Which share of Co replaced by Ru gives the target density in LuCo3B2 (P6/mmm)

Which share of Co replaced by Ru gives LuCo3B2 (P6/mmm) a density of 10.20 g/cm³, within 0.04 g/cm³? This is found by calculation, with PBEsol in VASP. The choice is restricted to 0, 16.7, 50, 83.3 and 100 %.

At 83.3 %, the first calculation gives 10.75 g/cm³. The value is above the target. With only one run the direction is unclear, so 16.7 % is tried next, giving 10.19 g/cm³.

This lies close enough to the target of 10.20 g/cm³, and the search stops after two runs. An interpolation between the runs gives about 17.9 % for exactly 10.20 g/cm³.